Finding the share of Si replaced by Ge at which Si (diamond) reaches a target volume per atom

The question is at which share of Si replaced by Ge the volume per atom of Si (diamond) reaches 20.60 Å³, within 0.10 Å³. This can be answered with calculations using PBEsol in the unnamed plane-wave code. Only the following settings can be run: 0, 25, 50, 87.5 and 100 %.

At 0 % the result is 20.05 Å³. At an end of the range, the first value was too low. There is nothing further out to try, so the search steps inward to 25 %, where the value is 20.63 Å³. This result is close enough to 20.60 Å³, and the search ends after two runs.